Tuning the band gap of CsBr (rock salt) through the pressure

The aim is to find the pressure at which the band gap of CsBr (rock salt) reaches 5.086 eV within 0.020 eV. Each run uses SCAN in VASP. Only the settings 0, 1, 2 and 3 GPa are available for calculation.

A first calculation at 2 GPa gives 5.156 eV. The result is above the target. A second run at 1 GPa is needed to find the direction. It gives 5.037 eV. No available setting meets the target of 5.086 eV within the tolerance. The target falls between the results for 1 GPa and 2 GPa, which are adjacent settings. Of these two, 1 GPa comes closest, with 5.037 eV. Linear interpolation places the target at about 1.4 GPa.